**A screen of crystals that contain lead for a target formation energy**

Among 12 crystals that contain lead, we look for one with a formation energy of -1.847 eV/atom, within 0.070 eV/atom, calculating the formation energy with PBEsol in VASP for one candidate at a time.

The volume per atom of each candidate is known from earlier calculations and is listed below.

```
candidate            volume per atom (Å³)
SrZrSnPbO6 (F-43m)                  13.80
Ti2SnPb3O9 (P4mm)                   12.89
Sn7PbTe4Se2S2 (P1)                  28.14
La3PbTe4 (Pm-3m)                    33.15
ZnPbTe2 (R3m)                       35.60
Nb2SnPbO6 (P4/mmm)                  13.08
Pb4TeSO10 (Cm)                      16.54
LiLaPbP2 (Pmmm)                     21.26
ScPb2PO6 (P4/mmm)                   11.89
HfSn2Pb3O9 (P4/mmm)                 13.65
SnPb4Te3S2 (C2/m)                   29.87
Pb4TeSe3 (Cmmm)                     29.65
```

In earlier results for crystals that contain lead, candidates with a larger volume per atom mostly also had a higher formation energy, so we let the volume per atom steer the search. For LiLaPbP2, the first candidate, we obtain -0.751 eV/atom. The result exceeds the target, which points to a smaller volume per atom. We therefore take ScPb2PO6 (11.89 Å³) and obtain -1.900 eV/atom. This meets the target of -1.847 eV/atom within the tolerance, so the search ends with this crystal.